# Screening films that contain silicon for a given work function

Among 11 films that contain silicon, which one has a work function of 4.853 eV, within 0.040 eV? r2SCAN calculations in the unnamed plane-wave code are run for one candidate at a time.

From earlier calculations, the candidates have the following values of mean nearest-neighbour distance.

| candidate | crystal structure | film | mean nearest-neighbour distance (Å) |
|---|---|---|---|
| Si3Ge4C(11-20) | R3m | 9.4 Å | 2.2116 |
| ZrSi(100) | Pnma | 6.9 Å | 2.5598 |
| ThCu2Si2(100) | I4/mmm | 4.1 Å | 2.4834 |
| HfTi2TaSi4(010) | – | 10 Å, Hf at the surface | 2.4756 |
| Ti2Ta3WSi6(100) | – | 10 Å, W at the surface | 2.5381 |
| CoSi2(110) | fluorite | 7.5 Å | 2.2846 |
| TaWSi4(010) | Cmmm | 4.0 Å | 2.4950 |
| TiSiGe(010) | – | 9 Å, Ge at the surface | 2.5250 |
| Pt6Si3GeSn2(100) | – | 8 Å, Sn at the surface | 2.4667 |
| NbSi2(100) | I4/mmm | 8.2 Å | 2.5754 |
| NiPtSiGe(001) | P2_1 | 14.1 Å | 2.3396 |

For films that contain silicon, earlier results indicate that the work function is mostly smaller where the mean nearest-neighbour distance is larger. The search uses this to decide which candidate to try.

Starting with TiSiGe(010) gives a work function of 3.758 eV. The result is below the target. NiPtSiGe(001) has a smaller mean nearest-neighbour distance (2.3396 Å) and is tried next. It gives 4.865 eV. This crystal meets the target. Done.